Target: a density of 5.5 g/cm³, within 0.1 g/cm³, among 11 crystals of space group Cm that contain tellurium. Each candidate is calculated with PBE in GPAW, one after the other. The known mean atomic mass of the candidates is as follows.

```
candidate	mean atomic mass (u)
Mg2Cd3Te4Se	98
SnPbTeS	121
Li4SiGeTe6	75
Zn3Cd5Te8	111
Cd3Pb3Te3Se2S	128
Ta2NbTe6	136
Na2BiSbTeS3	75
Ag2As2Te2SeS3	80
Ge2BiSbTe5	124
Cd2TeSe	108
GeSnTe2	112
```

Earlier results for crystals of space group Cm that contain tellurium show that those with a higher mean atomic mass mostly have a higher density. The search uses this to choose the next candidate.

The first run, for Ta2NbTe6, yields a density of 8.2 g/cm³. The result lies above the target. Next is Mg2Cd3Te4Se, whose mean atomic mass of 98 u is lower, and the calculation gives 4.8 g/cm³. The linear estimate from the last two results is a mean atomic mass of about 106 u. The closest remaining candidate is Cd2TeSe, with 108 u. It gives 5.5 g/cm³. The result is close enough to the target, and the search stops at this crystal.